Here the target is a band gap of 1.6 eV, within 0.2 eV. There are 14 crystals that contain aluminium to choose from. We work through them one at a time with r2SCAN+rVV10 in the unnamed code.

The mean atomic mass of each candidate is known in advance. Here it is.

| candidate | structure | mean atomic mass (u) |
|---|---|---|
| BaAlGe | P-6m2 | 79.0 |
| Al2O3 | Cmc2_1 | 20.4 |
| Al2Cu | I4/mcm | 39.2 |
| Al2O3 | R-3 | 20.4 |
| AlIr | CsCl type | 109.6 |
| TiAl3 | I4/mmm | 32.2 |
| AlH3 | R-3c | 7.5 |
| AlP | zinc blende | 29.0 |
| AlN | Fm-3m | 20.5 |
| PdAl | CsCl type | 66.7 |
| Al2Cu | P4/mmm | 39.2 |
| Al4C3 | R-3m | 20.6 |
| GaAl3N4 | P4/mmm | 25.8 |
| AlAs | zinc blende | 51.0 |

For crystals that contain aluminium, earlier results link mean atomic mass and band gap. Where the mean atomic mass is higher, the band gap is mostly smaller. That steers the search.

Our first choice is PdAl. The calculation gives 0.0 eV. A lower mean atomic mass should bring the value up. So we try AlAs, at 51.0 u. The result is 1.8 eV. This crystal meets the target of 1.6 eV. The search is complete.